Using the unnamed code with HSE06, we search for the biaxial strain in the (10-10) plane at which the mean nearest-neighbour distance of TiS (NiAs type) equals 2.459 Å, allowing 0.002 Å. Runs can be performed at -2.4, -1.6, -0.8 and 0 %, but not at any intermediate setting.

At -2.4 %, the first result is 2.426 Å. The result so far is too low. Since stretching a crystal usually moves its atoms apart, we move to -0.8 %, which gives 2.447 Å.

The last two runs suggest, on a straight line, a setting of about +0.11 %. We use 0 % and get 2.458 Å. That result meets the target of 2.459 Å within the tolerance, and we stop after three runs.